# Finding a crystal with a target density of states near the Fermi level among films that contain zirconium

Out of 13 films that contain zirconium, which one has a density of states near the Fermi level of 1.4 states/eV per atom, to within 0.1 states/eV per atom? I calculated the candidates one by one with PBE in CP2K 2026.2.

For each candidate we already have the mean nearest-neighbour distance from earlier calculations:

| candidate | crystal structure | film | mean nearest-neighbour distance (Å) |
|---|---|---|---|
| Zr2Zn(100) | – | 8 Å, Zn at the surface | 2.9277 |
| Zr2Hf3C5(001) | – | 12 Å, Zr at the surface | 2.2804 |
| ScZr2C3(001) | I4/mmm | 6.9 Å | 2.2890 |
| ZrTiV2S4(010) | – | 12 Å, Zr at the surface | 2.3735 |
| ZrNb2N3(11-20) | – | 9 Å, Zr at the surface | 2.1846 |
| Zr2InTlC2N2(110) | – | 9 Å, Tl at the surface | 2.2004 |
| Zr10Zn3Cu2(100) | – | 8 Å, Cu at the surface | 2.8670 |
| Zr3Ti2Si10(001) | – | 9 Å, Ti at the surface | 2.5143 |
| ZrTiNb2N4(010) | C2/m | 7.8 Å | 2.0780 |
| ZrNiSi2(100) | Pmn2_1 | 7.7 Å | 2.4305 |
| Zr2TiNbSi4(100) | – | 8 Å, Nb at the surface | 2.5156 |
| Zr2Ag(001) | I4/mmm | 12.1 Å | 3.0151 |
| Zr2TiNiSi4(100) | – | 8 Å, Ni at the surface | 2.4723 |

To choose the next candidate, it helps that for films that contain zirconium a larger mean nearest-neighbour distance has mostly gone with a higher density of states near the Fermi level in earlier results.

Starting with ZrTiNb2N4(010), the calculated density of states near the Fermi level is 0.6 states/eV per atom.

The value is below the target. A crystal with a larger mean nearest-neighbour distance is needed, so I took Zr10Zn3Cu2(100) (mean nearest-neighbour distance of 2.8670 Å), and it gives 1.2 states/eV per atom.

That falls short, so the next candidate is Zr2Ag(001), with a larger mean nearest-neighbour distance of 3.0151 Å. Its result is 1.4 states/eV per atom.

This crystal matches the target within tolerance, which ends the search.